One candidate at a time, the ionisation energy of 8 films that contain sulfur is calculated with PBEsol+D3(BJ) in VASP 6.6.1 until one comes to 5.595 eV within 0.060 eV. The crystal structures had been relaxed beforehand with PBE.

For each candidate, the band gap from earlier calculations is as follows.

| candidate | crystal structure | film | band gap (eV) |
|---|---|---|---|
| Ga2SeS2(100) | Imm2 | 5.6 Å | 1.659 |
| Mg6Te2SeS3(10-10) | P31m | 6.4 Å | 2.599 |
| Cd2SeS(11-20) | P3m1 | 8.6 Å | 1.641 |
| K2Ge2CS(11-20) | P3m1 | 7.0 Å | 0.330 |
| ZnS(10-10) | wurtzite | 6.7 Å | 2.289 |
| CdZnS2(11-20) | R3m | 8.0 Å | 1.890 |
| Zn2SeS(10-10) | P6_3mc | 10.3 Å | 1.517 |
| Al2CS(11-20) | R3m | 8.7 Å | 0.578 |

Earlier results for films that contain sulfur show that those with a larger band gap mostly have a higher ionisation energy, which guides the choice.

A first calculation, for Mg6Te2SeS3(10-10), gives 5.890 eV. Too high, so the search moves to a smaller band gap and takes ZnS(10-10), with 2.289 eV. The result is 6.043 eV. The result for ZnS(10-10) moved away from the target, against the rule of thumb, so the band gap is not all that counts. The search continues. As the value is above the target, Ga2SeS2(100) is chosen next for its smaller band gap of 1.659 eV. It yields 5.936 eV. The last result is too high, so a crystal with a smaller band gap comes next: Zn2SeS(10-10), at 1.517 eV. It gives 5.609 eV. That matches the target of 5.595 eV within the tolerance, so this is the crystal looked for, found after four runs.